For PbO2 (Pa-3), we search for the strain along [001] under uniaxial stress at which the density equals 9.587 g/cm³ within 0.008 g/cm³. All runs use MACE-MPA-0 in MACE. Only 0, +1.5, +3 and +4.5 % are available as settings for the runs.

The first run, at 0 %, gives 9.747 g/cm³. We know that stretching a crystal usually lowers its density. With the current value too high, this points to +3 %, which yields 9.644 g/cm³. Through the last two results, a straight line hits the target near +4.7 %. At +4.5 %, the nearest setting we can use, we get 9.591 g/cm³. With this run the target 9.587 g/cm³ is met within the tolerance. The search is complete after three runs.

The table lists every run described above, in the order in which we make them.

```
strain (%)  density (g/cm³)
0                     9.747
3                     9.644
4.5                   9.591
```